### Shear modulus search among crystals of space group Pmc2_1 that contain germanium

Task: find which of 11 crystals of space group Pmc2_1 that contain germanium has a shear modulus of 78.31 GPa, within 3.00 GPa. Shear modulus calculated one candidate at a time with PET-OMAD-S in UPET 0.3.1. Earlier calculations give the following formation energy for the candidates.

```
candidate	formation energy (eV/atom)
Pd2SiGe	-0.56
SiGeSn2N4	-0.31
PdPtSiGe	-0.59
MoSiGe	-0.39
IrRuGe2	-0.31
ScVSiGe	-0.52
PdRuGe2	-0.42
Pt2SiGe	-0.61
Zr2WMoSi4Ge4	-0.35
PdPtGe2	-0.52
WSiGe	-0.22
```

Earlier results for crystals of space group Pmc2_1 that contain germanium show that a higher formation energy mostly goes with a higher shear modulus. This guides the choice of candidates here.

First candidate: ScVSiGe. Shear modulus: 74.06 GPa. This is too low, so the next candidate has a higher formation energy: PdRuGe2, with −0.42 eV/atom. It gives 76.34 GPa. This crystal fits. No further candidates checked.